Of 10 crystals that contain sulfur, one with a band gap of 1.90 eV, within 0.10 eV, is sought. Each candidate is calculated in turn with PBE0@PBE in GPAW 26.7.0. All structures were first relaxed with r2SCAN. Candidates and their known mean atomic mass:

| candidate | structure | mean atomic mass (u) |
|---|---|---|
| LaSO | Cmce | 62 |
| PbSbS2Br | C2/m | 95 |
| Mg5HgS6 | P3m1 | 43 |
| Cd4TeSeS2 | Pm | 90 |
| Cd4PbS5 | C2/m | 82 |
| MgZn3Se3S | Pm | 61 |
| Zn2BeSeS2 | Imm2 | 47 |
| AlIn3S6 | R3 | 56 |
| Bi5Sb3S12 | Pm | 90 |
| NaHSO4 | P2_1/c | 17 |

Trend for crystals that contain sulfur from earlier results: higher mean atomic mass, mostly smaller band gap. The candidates are chosen accordingly.

First candidate: LaSO, with a band gap of 3.34 eV.

Too high, so a crystal with a higher mean atomic mass is next: Cd4PbS5, with mean atomic mass 82 u. It gives 1.90 eV.

The target is 1.90 eV, and this crystal meets it. Total: two runs.